Search over share of Sn replaced by C for a chosen density of Si2Sn (Cm)

The task is to find the share of Sn replaced by C at which the density of Si2Sn (Cm) reaches 3.92 g/cm³, within 0.03 g/cm³. Each run is a PBEsol calculation in the unnamed plane-wave code. The set of permitted settings is limited to 0, 25, 50, 75 and 100 %.

Starting at 75 %, the run returns 3.39 g/cm³.

This is too low, and one run does not show which way to go. A second run at 25 % gives 3.90 g/cm³. This value is close enough to the target, and the search stops here.